# Protocol: setting the density of BaTi2PbO6 (Amm2) through the pressure

For BaTi2PbO6 (Amm2), the pressure is to be found at which the density comes to 7.58 g/cm³ ± 0.04 g/cm³. Each setting is calculated with PBEsol in Quantum ESPRESSO. Calculations are available only at the following settings: 0, 5, 10 and 20 GPa.

At 0 GPa, the starting point, the calculation gives 7.09 g/cm³.

The value so far is too low. Since pressure raises the density, the next run moves to 10 GPa, which gives 7.57 g/cm³. With this the target of 7.58 g/cm³ is met within the tolerance, and the search is complete.